Finding a crystal with a given minimum direct gap among crystals of space group I-42d

Aim of this series: pick out, from 11 crystals of space group I-42d, a crystal with a minimum direct gap of 2.86 eV within 0.10 eV, calculating one candidate at a time with HSE06@PBE in GPAW. The crystal structures had been relaxed with PBEsol before these calculations. Listed below is the mean atomic mass of each candidate, known in advance.

```
candidate	mean atomic mass (u)
ZnSiP2	38.85
CdSiAs2	72.58
CsInS2	77.96
GaAlAs2	61.64
MgSnN2	42.76
SiGe2Sn	73.01
Zr2SiN4	38.08
SiSe2	62.01
MgGeN2	31.24
SiO2	20.03
LiInSe2	69.93
```

Previous results for crystals of space group I-42d had shown that the minimum direct gap was mostly smaller where the mean atomic mass was higher. This was used to pick candidates.

The first crystal calculated was CdSiAs2, with a result of 1.34 eV. The last result was below the target. Next was GaAlAs2, chosen for its lower mean atomic mass of 61.64 u, and it gave 2.00 eV. A linear estimate gave a mean atomic mass of about 47.38 u for the target. Among the remaining crystals, MgSnN2 (42.76 u) came nearest. It gave 2.12 eV. Result too low. Moved to a lower mean atomic mass with MgGeN2 (31.24 u): 3.91 eV. Linear estimate from the last two results: target at a mean atomic mass of about 38.00 u. Closest remaining candidate was Zr2SiN4 (38.08 u). Result: 2.79 eV. With 2.79 eV, Zr2SiN4 was close enough to 2.86 eV. The search ended after five runs.